Which biaxial strain in the (110) plane gives AlP (zinc blende) the minimum direct gap we want

Take AlP (zinc blende). Which biaxial strain in the (110) plane gives it a minimum direct gap of 3.83 eV, to within 0.01 eV? We'll find out by running r2SCAN in VASP 6.6.1. We can't pick any setting we like. We can run at -1, -0.5, 0, +0.5 and +1 %, and only there.

First run: 0 %. Result: 3.94 eV. That's too high. One run doesn't tell us which way to go. So we try -0.5 % next. It gives 3.97 eV.

The value went the wrong way. So we switch sides and run +0.5 %. That comes out at 3.83 eV. That is close enough to 3.83 eV. The search is done after three runs.